### Matching a target Debye temperature within crystals of space group P3m1

The task is to find, among 11 crystals of space group P3m1, one with a Debye temperature of 233.3 K ± 10.0 K. The candidates are calculated one after another with SevenNet-0 in SevenNet. For each candidate, the table lists the mean nearest-neighbour distance obtained in earlier calculations.

| candidate | mean nearest-neighbour distance (Å) |
|---|---|
| FeCo2Ni | 2.428 |
| AlCuTe2 | 2.579 |
| Zn4TeSe2S | 2.469 |
| Co3NiPt | 2.376 |
| ZrHfMoN3 | 2.224 |
| PtRhRu2 | 2.687 |
| ScGa2InO6 | 2.037 |
| Si7GeC8 | 1.902 |
| Cd6SeS5 | 2.581 |
| Zn3HgO4 | 2.029 |
| Mg3HgSe2S2 | 2.522 |

For crystals of space group P3m1, earlier results suggest that a larger mean nearest-neighbour distance usually comes with a lower Debye temperature, so the choice follows that trend.

We start with Mg3HgSe2S2, which gives 222.4 K. This is too low, so a crystal with a smaller mean nearest-neighbour distance is taken next: Zn4TeSe2S, with 2.469 Å. It gives 228.6 K. Its result lies within the tolerance, so this is the crystal that was looked for.